### Looking through crystals that contain phosphorus for a given elastic constant C44

The task here is to find, among 10 crystals that contain phosphorus, a crystal whose elastic constant C44 is 34.3 GPa within 1.0 GPa. Each candidate is calculated in turn with PET-MAD-S 1.6+D3(BJ) in UPET 0.3.1. The following table gives the volume per atom for each candidate. All values come from earlier calculations.

```
candidate,structure,volume per atom (Å³)
TaP,I4_1md,15.409
Al5SbAs3P,R3m,23.299
AlGa4P5,R3m,19.988
HfPI,P3m1,27.048
Al2InP3,I-4m2,21.828
Al3As2P,P3m1,21.780
GaInP2,P-4m2,22.542
InP,wurtzite,25.354
Ga6As5P,P3m1,22.023
In5As2P3,R3m,26.385
```

Among crystals that contain phosphorus, a larger volume per atom mostly goes with a lower elastic constant C44, as earlier results show. This tells us which candidates to try first.

The first candidate is GaInP2. Its elastic constant C44 is 52.8 GPa. The result lies above the target, and we therefore turn to a crystal with a larger volume per atom: In5As2P3, whose volume per atom is 26.385 Å³. It gives 23.8 GPa. The linear estimate from the last two results is a volume per atom of about 24.994 Å³. Among the remaining crystals, InP, with 25.354 Å³, is nearest, and its value is 24.1 GPa. The result lies below the target, and we therefore turn to a crystal with a smaller volume per atom: Al5SbAs3P, whose volume per atom is 23.299 Å³. It gives 34.1 GPa. With this value inside the tolerance, the search is complete after four runs, and this crystal is the one sought.